Target: a minimum direct gap of 3.790 eV for PbTiO3 (P4mm), within 0.020 eV. Variable: strain along [001] under uniaxial stress. Method: G0W0@PBE in VASP. The crystal structures were relaxed beforehand with PBEsol. Only the settings -4.5, -3, -1.5 and 0 % are accessible to the calculations.

The first run, at 0 %, gives 4.007 eV.

Because the starting setting lies at the edge of the range and its result is too high, the remaining settings all lie on one side. Of these, -3 % is run next and yields 3.803 eV.

The result matches 3.790 eV within the tolerance. The search ends here.